Among 9 crystals that contain lutetium, a crystal with a maximum zone-centre phonon frequency without LO shift of 604.08 cm⁻¹ within 20.00 cm⁻¹ is sought. The maximum zone-centre phonon frequency without LO shift is obtained for one candidate after another from PET-MAD-S 1.6 calculations in UPET. The following table summarises the volume per atom of the candidates, taken from earlier calculations.

```
candidate  structure  volume per atom (Å³)
LuAuPF           R3m                 16.36
LuN        rock salt                 13.09
Lu2TlAg      Heusler                 23.54
LuSc2F9         Cmmm                 17.31
Lu3AlC         Pm-3m                 20.67
LuZrAu4         C2/m                 19.25
LuNbN2F2       P-4m2                 11.88
LuWAs3          R-3c                 20.92
LuIn2Ge       P4/mmm                 21.88
```

Previous results for crystals that contain lutetium suggest that a larger volume per atom is mostly accompanied by a lower maximum zone-centre phonon frequency without LO shift. The next candidate is chosen on this basis.

1. A first calculation, for LuN, gives 321.62 cm⁻¹.
2. With the result too low, a candidate with a smaller volume per atom is selected, namely LuNbN2F2 at 11.88 Å³. It yields 596.54 cm⁻¹.

This crystal matches the target of 604.08 cm⁻¹ within the tolerance. The search ends after two runs.